Finding the biaxial strain in its plane that gives BiSbS3 (single layer) a prescribed band gap

At what biaxial strain in its plane does the band gap of BiSbS3 (single layer) come to 0.60 eV? A result within 0.02 eV is accepted, and each run is made with PBE in SIESTA. The settings at which a calculation may be performed are restricted to 0, +1.5, +3 and +6 %.

First, the calculation is carried out at +1.5 %. The result is 0.73 eV. As the result lies too high and one run gives no direction, a second calculation is carried out at 0 %. It yields 0.86 eV. The linear estimate from the last two runs is about +3.0 %. Since +3 % is the nearest available setting, it is chosen, and it gives 0.60 eV. The target of 0.60 eV is thus met within the tolerance, and the search is complete after three runs.